### Which of the crystals of three elements has the minimum direct gap we are after

To find which of 10 crystals of three elements reaches a minimum direct gap of 1.23 eV (within 0.04 eV), I calculated candidates one after the other using PBE in Elk 10.4.9. The crystal structures were relaxed with rev-vdW-DF2 before these calculations. The table gives the mean atomic mass, known beforehand, for each candidate.

| candidate | structure | mean atomic mass (u) |
|---|---|---|
| ZnSnO2 | P4mm | 54.02 |
| WMoS4 | P-6m2 | 68.01 |
| CdSnO2 | P4mm | 65.78 |
| Sn4Se3S | Pm | 92.98 |
| Pb4Se3S | Pmm2 | 137.22 |
| Sc4GeTe7 | P-3m1 | 95.47 |
| WMoSe4 | P-6m2 | 99.28 |
| Ge4Se3S | Pm | 69.94 |
| ZrSO | P3m1 | 46.43 |
| WMo3Te8 | Pmm2 | 124.37 |

For crystals of three elements, previous results suggest that the mean atomic mass and the minimum direct gap mostly move in opposite directions. Candidates with a higher mean atomic mass should therefore have a smaller minimum direct gap, and I chose on that basis.

1. First up was Sn4Se3S, with a result of 0.82 eV.
2. To bring the value up, I chose Ge4Se3S, with a lower mean atomic mass of 69.94 u, and it gave 0.99 eV.
3. With the result too low, ZnSnO2 came next because of its lower mean atomic mass (54.02 u). It gave 1.92 eV.
4. Going by a straight line through the last two results, a mean atomic mass of about 65.83 u should hit the target. That made CdSnO2, with 65.78 u, the next choice, and it gave 1.14 eV.

Unfortunately, the search ended without finding it. What the results and the search rule point to is a mean atomic mass between 54.02 u and 65.78 u, and there is no untested candidate left in that range. The closest value was that of CdSnO2, at 1.14 eV.